Tuning the volume per atom of WMo3N4 (P-3m1) by strain along [1-100] under uniaxial stress

Which strain along [1-100] under uniaxial stress gives WMo3N4 (P-3m1) a volume per atom of 9.610 Å³? The tolerance is 0.009 Å³. Runs with LDA in Quantum ESPRESSO 7.5 settle this. Only the settings -2, -1, 0, +1 and +2 % are available for runs.

At 0 % the result is 9.661 Å³.

The value so far is too high. It is known that stretching a crystal usually gives it more volume. The next setting is chosen on the side this points to. That setting is −1 %. It gives 9.614 Å³. This is close enough to the target. No further runs are needed.